The question is at which biaxial strain in the (100) plane the mean nearest-neighbour distance of HfTi3N4 (C2/m) reaches 2.049 Å, within 0.002 Å. I answered it with GFN1-xTB calculations in tblite. Only -2.4, -1.2, 0, +1.2 and +2.4 % are available as settings for the runs.

I started at 0 %, which gives 2.040 Å.

So far the value is too low. The next setting follows from the fact that stretching a crystal usually moves its atoms apart, which points to +1.2 %. Its result is 2.048 Å.

The search ends at +1.2 %, where the value of 2.048 Å meets the target. It needed two runs.